At which pressure does the volume per atom of Ti7C2N5 (C2/m) come to 9.381 Å³, within 0.020 Å³? This was determined from MACE-MPA-0 calculations in MACE. Only a fixed set of settings can be used for the runs, namely 0, 4, 8 and 12 GPa.

At 8 GPa, a value of 9.459 Å³ is obtained. The value so far is too high. Since pressure lowers the volume per atom, the next run uses 12 GPa, which gives 9.338 Å³. Neither 8 GPa nor 12 GPa gives a result within tolerance, although the target of 9.381 Å³ lies between them and no setting exists in between. The nearer of the two is 12 GPa, at 9.338 Å³. Interpolating linearly, the target would be reached at about 10.6 GPa.